Finding the right pressure for a chosen volume per atom in SrIBr (P4/nmm)

The goal is a volume per atom of 38.05 Å³ for SrIBr (P4/nmm), give or take 0.10 Å³. The question is what pressure gets there. We use PBE calculations in GPAW 26.7.0 to find out. Runs were possible at a fixed set of settings only. These were 0, 0.5, 1 and 1.5 GPa.

At 0 GPa, the calculation gives 39.14 Å³. The search tries 1 GPa next and gets 37.70 Å³. The reason for this choice is simple. The value was too high, and pressure lowers the volume per atom.

The target lies between the results at 0 GPa and 1 GPa. So we try 0.5 GPa, which lies in between. It gives 38.38 Å³. The search ends without a match. The target of 38.05 Å³ lies between the results for 0.5 GPa and 1 GPa, two neighbouring settings. Neither result is within the tolerance. The closest is 0.5 GPa, with 38.38 Å³. A straight line between the two results reaches the target at about 0.74 GPa.

Here are all the runs from this search, in the order they were carried out.

```
pressure (GPa)  volume per atom (Å³)
0                              39.14
1                              37.70
0.5                            38.38
```